# Setting the density of ZrHfN2 (R-3m) by way of the biaxial strain in the (0001) plane

We look for the biaxial strain in the (0001) plane that brings the density of ZrHfN2 (R-3m) to 10.34 g/cm³ (tolerance 0.02 g/cm³), calculating with PW91 in SIESTA. Calculations can be done at -2.25, -1.5, -0.75 and 0 % and at no other setting.

We start at 0 % and get 10.30 g/cm³. We are too low at the moment. Since stretching a crystal usually lowers its density, −0.75 % is the sensible next step. It comes out at 10.39 g/cm³. Between −0.75 % and 0 % there are no other settings, and the target of 10.34 g/cm³ lies between their results. Neither result is within the tolerance, so no setting fits. The best we have is 0 %, giving 10.30 g/cm³. A linear estimate places the target near −0.33 %.